# Selecting from crystals that contain germanium by volume per atom

Sought is the one among 16 crystals that contain germanium whose volume per atom equals 22.392 Å³ within 0.500 Å³. Each candidate is calculated in turn with AM05 using VASP.

For each candidate, the table gives the known mean atomic mass.

| candidate | structure | mean atomic mass (u) |
|---|---|---|
| NbPdGe | P4/nmm | 90.7 |
| Si3GeO8 | Pmmm | 23.7 |
| Si3Ge5 | P3m1 | 55.9 |
| Ni2Ge | P6_3/mmc | 63.3 |
| LaIrGe | I4_1md | 134.6 |
| RuOs3GeSn3 | P1 | 137.6 |
| Ge3SnS4 | C2/m | 58.1 |
| Si5Ge3 | Cmm2 | 44.8 |
| Ge2SnC | R3m | 69.0 |
| GeAsO3 | Fm-3m | 39.1 |
| ZrGeO3 | P4mm | 42.4 |
| HfTiGe2O6 | Fm-3m | 46.8 |
| NbWMo2Si4Ge4 | P1 | 72.6 |
| LiPd2Ge | Heusler | 73.1 |
| Hf4TiSiGeSnO16 | Pmmm | 51.6 |
| SiGe2SnO8 | Cmmm | 35.0 |

Since earlier results for crystals that contain germanium show a larger volume per atom mostly where the mean atomic mass is higher, the candidates are chosen with this in mind. Starting with Ni2Ge, the calculation gives 11.399 Å³. Since the result is too low, the next candidate has a higher mean atomic mass. LaIrGe, with 134.6 u, gives 22.106 Å³. The target of 22.392 Å³ is met within the tolerance by this crystal, and no further candidates are needed.